Finding the biaxial strain in the (010) plane at which ZnCdHg3Te4Se (Cm) reaches a target density

To locate the biaxial strain in the (010) plane at which ZnCdHg3Te4Se (Cm) attains a density of 6.831 g/cm³ within 0.009 g/cm³, we performed AM05 calculations in SIESTA at several settings. Within the present set of calculations, the setting can take only the values 0, +0.8, +1.6 and +2.4 %, and values in between are not accessible.

At 0 %, the starting point of the search, the result is 6.956 g/cm³. As the current result is too high and stretching a crystal usually lowers its density, the search continues on the side this indicates, with +0.8 %. That run gives 6.897 g/cm³. A linear estimate based on the two latest runs puts the target near +1.69 %. Running at +1.6 %, the nearest available setting, we obtain 6.833 g/cm³. The target of 6.831 g/cm³ is thus met within the tolerance, which concludes the search.